We search 8 crystals of space group Imma for an electron–phonon coupling constant of 0.61, within 0.01. The calculations use PBEsol in the unnamed code. One candidate is done at a time.

Earlier calculations give the Drude plasma energy of each candidate:

| candidate | Drude plasma energy (eV) |
|---|---|
| VMoN | 3.6 |
| BaIn2 | 2.5 |
| AlCuW | 3.2 |
| TiMoN | 4.0 |
| TaAlCu | 3.6 |
| AlCuMo | 3.3 |
| LaIn2 | 2.7 |
| WMoN | 4.9 |

In crystals of space group Imma, the electron–phonon coupling constant is mostly larger where the Drude plasma energy is higher. Earlier results show this, and we use it to choose. First candidate: LaIn2, giving 0.45. The last result is too low. So a crystal with a higher Drude plasma energy is next: AlCuMo, with 3.3 eV. It gives 0.37. With AlCuMo the result got worse, not better. So the Drude plasma energy is not the whole story. The search continues. Since the result is too low, the next candidate has a higher Drude plasma energy. This is TiMoN, with 4.0 eV. Its result: 0.61. This crystal matches the target 0.61. The search stops after three runs.